The task is to find, among 9 bismuth-doped crystals, one whose change in volume per atom is 2.85 % to within 0.09 %. Each candidate is calculated in turn with PET-MAD-S 1.6 in UPET 0.3.1. From earlier calculations we already know the distance to the site's neighbours of every candidate. These values are collected in the following table.

```
candidate   crystal structure                      defect  mean distance to neighbours (Å)
GaIn3GeTe5               Imm2  Bi-doped, cell of 30 atoms                             3.03
ReMoTe2S2                Imm2  Bi-doped, cell of 24 atoms                             2.91
PdSe2                    Pa-3  Bi-doped, cell of 24 atoms                             2.71
TiTaNb2N4                P3m1  Bi-doped, cell of 32 atoms                             2.37
Ge3C                     P3m1  Bi-doped, cell of 32 atoms                             2.60
TaMo3N4                 P-6m2  Bi-doped, cell of 32 atoms                             2.43
Mg2Sn            antifluorite  Bi-doped, cell of 24 atoms                             3.04
BAs               zinc blende  Bi-doped, cell of 54 atoms                             2.26
MoSiGe                   I4mm  Bi-doped, cell of 27 atoms                             2.78
```

Earlier calculations on bismuth-doped crystals show that the change in volume per atom mostly decreases as the distance to the site's neighbours increases. This rule, which we apply only to bismuth-doped crystals, guides the choice.

The first candidate is Bi-doped PdSe2, and its change in volume per atom comes out as 1.47 %. Too low. We therefore choose Bi-doped TiTaNb2N4, whose distance to the site's neighbours is smaller (2.37 Å), and find 3.35 %. The linear estimate from the last two results is a distance to the site's neighbours of about 2.46 Å. We take Bi-doped TaMo3N4, whose distance to the site's neighbours of 2.43 Å is nearest, and obtain 2.83 %. Since this crystal meets the target, the search is finished after three runs.